Looking through crystals with the half-Heusler structure for a crystal of the right band gap

Out of 14 crystals with the half-Heusler structure, which one has a band gap of 2.238 eV, to within 0.090 eV? I calculated the candidates one by one with PBEsol in FLEUR. For the structures themselves, a relaxation with PBE was done first, and these calculations start from it.

The table below lists the mean atomic mass of each candidate, which is known in advance.

```
candidate,mean atomic mass (u)
YCdPd,102.58
MnAuSb,124.56
HgHF,73.53
KLiO,20.68
NaLiS,20.66
ZrPtGe,119.64
HfSO,75.52
NbRuSb,105.25
HfPtGe,148.73
CdHF,44.14
CaMgSi,30.82
CdAuSb,143.71
TiPtGe,105.19
ZrCoBi,119.71
```

Earlier results show that, for crystals with the half-Heusler structure, those with a higher mean atomic mass mostly have a smaller band gap. The choice of candidates follows this.

1. Starting with HgHF, the calculated band gap is 0.618 eV.
2. This is too low. Going to a lower mean atomic mass leads to NaLiS, at 20.66 u, which gives 2.946 eV.
3. A linear estimate based on the last two results points to a mean atomic mass of around 36.74 u. I took CaMgSi, whose mean atomic mass of 30.82 u is closest, and got 0.642 eV.
4. A straight line through the last two results puts the target at a mean atomic mass of about 23.78 u. Of the remaining candidates, KLiO is closest, at 20.68 u, and it gives 2.259 eV.

That is within tolerance, so this crystal is the answer to the search.